Out of 10 crystals that contain lithium, one with a density of 3.09 g/cm³ is sought, within 0.10 g/cm³. Each candidate is calculated in turn with SevenNet-0+D3(BJ) in SevenNet 0.13.0. The mean atomic mass is already known for every candidate:

| candidate | structure | mean atomic mass (u) |
|---|---|---|
| LiLa4GaO8 | C2/m | 54.3 |
| LiAlBr4 | Cmmm | 58.9 |
| LiBr | rock salt | 43.4 |
| LiInBr4 | Cmmm | 73.6 |
| LiGaBr4 | Cmmm | 66.0 |
| KLiTa2O6 | Pmm2 | 50.4 |
| LiHf2BiO6 | P4/mmm | 66.9 |
| BaLiCl3 | cubic perovskite | 50.1 |
| LiCl | rock salt | 21.2 |
| NaLiMn2O4 | Pmm2 | 25.5 |

In crystals that contain lithium, as earlier results show, the density mostly rises with the mean atomic mass: a higher mean atomic mass goes with a higher density. This guides the search.

LiLa4GaO8 is calculated first. The result is 6.75 g/cm³.

Since the value is too high, LiCl is chosen next for its lower mean atomic mass, 21.2 u. It gives 2.18 g/cm³.

A straight line through the last two results reaches the target at a mean atomic mass near 27.8 u. Next is NaLiMn2O4, closest at 25.5 u, which gives 4.10 g/cm³.

Given the rule of the search and the results of three runs, the wanted mean atomic mass should be between 21.2 u and 25.5 u. No candidate that has not yet been tried has a value in that span, so the search ends without a match. The best result was 2.18 g/cm³, for LiCl.